We now use LAMMPS and Tersoff to find out at what biaxial strain in the (001) plane the in-plane stress of Si11Ge5 (Pm) comes to 1.891 GPa, allowing a tolerance of 0.200 GPa. Each calculation has to use one of the settings listed here: -1, -0.5, +0.5 and +1 %.

The first run, at -1 %, gives -2.122 GPa.

At the moment the value is too low. It helps to recall that more stretching needs more tensile stress. Following this, we choose -0.5 %, and the result is -1.048 GPa.

If we draw a straight line through the last two results, it meets the target at roughly +0.87 %. We therefore run at +1 %, the closest available setting, and get 1.995 GPa.

This lies within the tolerance, so the search is finished after three runs.